Goal: the biaxial strain in the (001) plane at which the mean nearest-neighbour distance of LaYAl2O6 (P4/mmm) reaches 2.048 Å, within 0.001 Å. Calculations use PBE in GPAW. The available settings are -1.5, 0, +1.5 and +3 %. No others can be run.

Starting point: 0 %. Result: 2.038 Å. The result is too low. From physics, stretching a crystal usually moves its atoms apart. That points to +1.5 % as the next setting. +1.5 % gives 2.046 Å. The last step went the right way but not far enough. The next run is at +3 %. It gives 2.052 Å. The search ends without a match. Settings +1.5 % and +3 % bracket the target of 2.048 Å. Neither is close enough. +1.5 % comes closest, with 2.046 Å. Interpolating between the two gives about +2.0 %.